A crystal with a minimum direct gap of 1.48 eV, within a tolerance of 0.03 eV, is sought among 10 crystals of space group Pm. Calculations are performed one crystal at a time, with HSE06 in VASP 6.6.1. The geometries were taken from an earlier relaxation with r2SCAN+D3(BJ).

The mean atomic mass of each candidate is already known and is listed below.

| candidate | mean atomic mass (u) |
|---|---|
| ZrTiP2Cl2 | 45 |
| In2SeS | 85 |
| Bi3SbTe6 | 151 |
| Sc2BiSbTe6 | 119 |
| HfPt3Se5S3 | 105 |
| Sb4Se3S3 | 82 |
| WSeS | 98 |
| GeSnSe3S | 77 |
| MoSeS | 69 |
| ZrSnSe2S2 | 72 |

Among crystals of space group Pm, a higher mean atomic mass has mostly been found together with a smaller minimum direct gap in earlier results, and the search is guided accordingly. The search begins with Sb4Se3S3, giving 1.53 eV. As the last result is too high, In2SeS, with a higher mean atomic mass (85 u), was calculated next and gave 1.49 eV. The result lies within the tolerance, and the crystal is taken as the one that was looked for.